## Matching a required formation energy among crystals that contain cerium

A formation energy of -0.786 eV/atom, within 0.100 eV/atom, is the target for a search among 11 crystals that contain cerium. The calculations use SevenNet-l3i5 in SevenNet 0.13.0, one candidate after another. The table gives the mean nearest-neighbour distance of the candidates, known from earlier calculations.

| candidate | mean nearest-neighbour distance (Å) |
|---|---|
| CeAuSn (P6_3mc) | 2.94 |
| Th2CeO6 (Immm) | 2.40 |
| CeCuSn (P6_3mc) | 2.83 |
| CeGa2Ir2 (I4/mmm) | 2.64 |
| BaCeO2F2 (R3m) | 2.36 |
| Ce2AlRuO6 (P4/mmm) | 2.06 |
| LaCeTa2Se2 (P4mm) | 2.89 |
| CeIr2Si2 (I4/mmm) | 2.57 |
| Ce2CuO4 (I4/mmm) | 2.20 |
| Ce2LuYO6 (P3m1) | 2.30 |
| CeNi2SiGe (I4mm) | 2.49 |

The search is guided by a trend seen in earlier results for crystals that contain cerium: where the mean nearest-neighbour distance is larger, the formation energy is mostly higher as well.

First comes Th2CeO6. Its formation energy is -3.749 eV/atom. Too low, so the search moves to a larger mean nearest-neighbour distance. The choice is CeAuSn, with 2.94 Å, which gives -0.722 eV/atom. This crystal meets the target of -0.786 eV/atom within the tolerance and is the one that was looked for.